## Search for a target transverse speed of sound among crystals of space group P2/c

The search covers 10 crystals of space group P2/c, with the goal of a transverse speed of sound of 1.94 km/s to within 0.05 km/s. Candidates are calculated one by one with PBEsol as implemented in the unnamed code. The table below lists the mean nearest-neighbour distance of each candidate, taken from earlier calculations.

| candidate | mean nearest-neighbour distance (Å) |
|---|---|
| MgWS4 | 2.3195 |
| LaTaO4 | 2.0021 |
| AlGaCu2O4 | 1.8714 |
| NbTlO4 | 1.9650 |
| ScNbO4 | 1.9397 |
| LaNbO4 | 1.9936 |
| ScTaO4 | 1.9511 |
| NbBiO4 | 1.9942 |
| TaInO4 | 1.9633 |
| NbGaO4 | 1.9200 |

Earlier results for crystals of space group P2/c show that those with a larger mean nearest-neighbour distance mostly have a lower transverse speed of sound. This guides the choice of candidates.

1. The search begins with AlGaCu2O4, and the calculation gives 3.54 km/s.
2. Because the last result is too high, the search moves to a crystal with a larger mean nearest-neighbour distance, namely MgWS4 (2.3195 Å). The result is 1.96 km/s.

This is close enough to the target of 1.94 km/s, and the search among the crystals ends here.